The question addressed here is the thickness of a film with (11-20) faces needed for the ionisation energy of GaAlP2 (P3m1) to reach 5.571 eV within 0.010 eV. It is answered by revPBE+D3 calculations run in GPAW. The geometries had been optimized with PBE prior to the calculations reported here. Calculations are available only at 3.9, 5.8, 7.8 and 9.7 Å.

The initial run is made at 7.8 Å and gives 5.650 eV. Since the result is too high and its dependence on the setting is not yet known, a second run follows at 5.8 Å. It yields 5.668 eV. The last step went in the wrong direction, so the next run is made on the other side, at 9.7 Å. It gives 5.572 eV. This satisfies the tolerance around the target 5.571 eV, and the search concludes after three runs.